The question here is at which share of Hf replaced by Zr the formation energy of Hf4Ni7Ge6 (Im-3m) reaches -0.650 eV/atom, within 0.002 eV/atom. We'll answer it with SevenNet-l3i5 calculations in SevenNet 0.13.0. We can only run it at 0, 25, 50, 75 and 100 %, so those are the settings to pick from.

We start at 100 % and get -0.695 eV/atom. Here the first run already used the outermost setting and landed too low. With only one side left to try, we take 75 %, and the result is -0.684 eV/atom. We're getting closer, but we need to go further. At 25 % we get -0.662 eV/atom. The last step went the right way but not far enough, so we go further, to 0 %. That gives -0.650 eV/atom. This is close enough to -0.650 eV/atom, within the tolerance, so the search is done after four runs.